# Screening crystals of space group R-3m by elastic constant C13

The goal here is to find, among 9 crystals of space group R-3m, a crystal with an elastic constant C13 of 20.16 GPa, within 3.00 GPa. Each candidate is calculated separately with PBE in CP2K. The volume per atom of each candidate is known from earlier calculations and is listed below.

| candidate | volume per atom (Å³) |
|---|---|
| KSbS2 | 26.85 |
| Al2PN | 12.08 |
| NaScF4 | 12.73 |
| As | 22.61 |
| ZrCdN2 | 13.27 |
| Sn3PbS4 | 25.81 |
| HgAsSe2 | 23.91 |
| KLuS2 | 25.07 |
| Sb | 32.25 |

In earlier results for crystals of space group R-3m, the volume per atom and the elastic constant C13 mostly move in opposite directions, so a larger volume per atom points to a lower elastic constant C13. This guides the choice.

We begin with KSbS2. Its elastic constant C13 comes out as 23.89 GPa. Since the result is above the target, we look for a larger volume per atom. Sb, at 32.25 Å³, gives 19.23 GPa. With a result this close to 20.16 GPa, this crystal is the answer, found after two runs.